This search covers 10 crystals of three elements and targets a Debye temperature of 299.12 K within 10.00 K. The Debye temperature is calculated for each candidate in turn, with PET-OMat-S in UPET.

For each candidate, the volume per atom is already known from earlier calculations:

```
candidate                  volume per atom (Å³)
Sc3SnC (Pm-3m)                            18.65
Si3GeSn2 (Imm2)                           25.75
CdNiSn2 (P-3m1)                           21.95
HfTaO4 (P-42_1m)                          12.37
NbIn2Ni9 (P4/mmm)                         12.76
Lu3TlC (Pm-3m)                            21.83
Ga2Pt9Sn (P-3m1)                          15.79
SrHfO3 (cubic perovskite)                 14.17
Ge4SnPb (P3m1)                            29.18
Al2PN (Ima2)                              15.23
```

Earlier results for crystals of three elements show that those with a larger volume per atom mostly have a lower Debye temperature, which guides our choice among them.

We start with SrHfO3, which gives 497.86 K.

To bring the value down, the search moves to a larger volume per atom and takes CdNiSn2 (21.95 Å³), which gives 227.76 K.

Drawing a straight line through the latest two results gives a volume per atom of about 19.89 Å³. We calculate Sc3SnC (18.65 Å³) and obtain 507.74 K.

The last two results point, on a straight line, to a volume per atom of about 21.11 Å³. The nearest remaining crystal is Lu3TlC, with 21.83 Å³, giving 305.54 K.

That matches the target of 299.12 K, so this is the crystal sought.